MgAl2Ga2CdO8 (Imm2): setting the density with the strain along [100] under uniaxial stress

At what strain along [100] under uniaxial stress does the density of MgAl2Ga2CdO8 (Imm2) come to 5.139 g/cm³, within 0.004 g/cm³? Calculations with PBEsol in VASP answer this. The available settings are limited to -2, -1, 0, +1 and +2 %.

Our first try is at 0 %, which gives 5.159 g/cm³. Our current value is too high, and stretching a crystal usually lowers its density. The search therefore moves to +1 %, which gives 5.138 g/cm³. This is close enough to the target, and no further runs are needed. By interpolation between the runs, the setting for exactly 5.139 g/cm³ is close to +0.95 %.